## Worked example: tuning the density of ZnO (rock salt) through the share of Zn replaced by Cu

The task in this exercise is to find the share of Zn replaced by Cu that brings the density of ZnO (rock salt) to 7.041 g/cm³, to within 0.008 g/cm³, using vdW-DF-C09 as implemented in SIESTA. Calculations are available only at the following settings: 0, 25, 50, 75 and 100 %.

We begin at 25 % and obtain 7.081 g/cm³.

One run cannot show whether to increase or decrease the setting, and the value is too high. At 50 % we obtain 7.104 g/cm³.

The last step took us away from the target. At 0 %, on the other side, the result is 7.040 g/cm³.

That value lies close enough to the target of 7.041 g/cm³, and the search stops after three runs.

Between the runs, an interpolation puts exactly 7.041 g/cm³ at roughly 0.6 %.

Each run described so far appears in the following table, in order of execution.

```
share replaced (%)  density (g/cm³)
25                            7.081
50                            7.104
0                             7.040
```